Exercise: at which biaxial strain in the (100) plane does the volume per atom of LaPt2SiGe (Pmm2) reach 19.332 Å³, within 0.040 Å³? We answer this with PBEsol calculations in GPAW. Consider only 0, +1.5, +3 and +4.5 %, since runs at any other setting are not possible here.

At 0 %, the calculation yields 18.514 Å³. The current result is too low. It is known that stretching a crystal usually gives it more volume. The search therefore moves to +1.5 %, which gives 18.809 Å³. A straight line through the last two runs reaches the target at about +4.2 %. The nearest available setting is +4.5 %, which gives 19.340 Å³. The value is accepted. In total, three runs were made.